We search 9 crystals of space group P-3m1 for one with a band gap of 6.88 eV, within 0.30 eV. Each candidate is calculated in turn with r2SCAN+D3(BJ) in GPAW 26.7.0. All calculations start from structures relaxed with PBEsol. The mean atomic mass is already known for every candidate and is listed below.

| candidate | mean atomic mass (u) |
|---|---|
| Cs2RbCl3 | 76.27 |
| CuAg2Br3 | 86.50 |
| CaBe2As2 | 41.59 |
| Mg3TeSe2 | 59.74 |
| CaBe2Sb2 | 60.32 |
| CuAuSn2 | 124.48 |
| Cs2GeF6 | 50.27 |
| K2GeF6 | 29.42 |
| SrZn2Sb2 | 92.38 |

The choice is guided by a trend seen in earlier results for crystals of space group P-3m1: a higher mean atomic mass mostly means a smaller band gap.

The search begins with Mg3TeSe2. Its calculated band gap is 1.07 eV. That falls short. A crystal with a lower mean atomic mass is next, namely K2GeF6 at 29.42 u, giving 6.97 eV. This crystal is the one we were looking for.